**A target minimum direct gap among crystals of space group Cmcm**

The question is which of 14 crystals of space group Cmcm reaches a minimum direct gap of 4.412 eV, with a tolerance of 0.200 eV. PBE0@PBE calculations in GPAW test one candidate at a time. The calculations start from structures already relaxed with PBEsol.

The mean atomic mass of each candidate is already known:

```
candidate  mean atomic mass (u)
CsLiO                      51.9
Li4ZrO4                    20.3
CsAuSe                    136.3
NaClO4                     20.4
LiClO4                     17.7
CsAgCl2                    77.9
CsAuO                     115.3
Ag2AuCl3                   86.5
Li4SiO4                    13.3
NaMgF3                     20.9
BaZnSO                     62.7
AgBiSCl2                   84.0
Li4GeO4                    18.3
MgSn2O5                    42.7
```

Earlier results for crystals of space group Cmcm show that those with a higher mean atomic mass mostly have a smaller minimum direct gap, and this guides the choice. The search starts with AgBiSCl2, which gives 2.904 eV. Since the value is too low, BaZnSO follows, with its lower mean atomic mass of 62.7 u. The result is 4.495 eV. Its result matches the target of 4.412 eV within the tolerance, and the search stops after two runs.